The aim was to find, among 12 crystals that contain ruthenium, a crystal whose Debye temperature equals 204.3 K to within 6.0 K. Each candidate was calculated in turn using SevenNet-l3i5 in SevenNet. The volume per atom of each candidate, as obtained in earlier calculations, appears in the table below.

| candidate | structure | volume per atom (Å³) |
|---|---|---|
| Ru4W | I4/m | 14.405 |
| NiRuSiGe | Pmn2_1 | 13.750 |
| Co3Ru4 | R-3m | 12.708 |
| PtRu5 | R32 | 14.234 |
| Ru2SiGe | P2_1 | 14.056 |
| Al4NiRu | R-3m | 16.004 |
| Co2RhRu | P3m1 | 12.747 |
| Co2Rh3Ru | C2/m | 13.182 |
| NiPtRu2Si8 | R3m | 14.815 |
| NaLaRu2O6 | P4/mmm | 12.429 |
| TaNb2Ru2W | P4mm | 16.491 |
| NiRuSiGe | P2_1 | 13.093 |

In previous work on crystals that contain ruthenium, crystals with a larger volume per atom were found for the most part to have a lower Debye temperature. This observation informed the order in which candidates were examined.

1. The initial candidate was NiRuSiGe (P2_1), whose Debye temperature came out at 362.3 K.
2. With the result above the target, the search moved to Al4NiRu, whose volume per atom is larger at 16.004 Å³, and obtained 268.2 K.
3. To lower the value, a candidate with a larger volume per atom was selected. TaNb2Ru2W, with 16.491 Å³, gave 200.4 K.

As the value lies within the tolerance, this is the crystal sought, found after three runs.